At which biaxial strain in the (001) plane does the density of Fe3Co3Pt2 (P-4m2) come to 11.976 g/cm³, within 0.009 g/cm³? To answer this, PBE calculations are run in VASP 6.6.1 at several settings. Only the settings -1, -0.5, 0, +0.5 and +1 % can be computed.

The search starts at 0 %, where the result is 12.068 g/cm³. So far the value is too high. It is known that stretching a crystal usually lowers its density, and this points to +1 % as the next setting. The run there returns 11.976 g/cm³. That is close enough to the target of 11.976 g/cm³, and the search stops after two runs.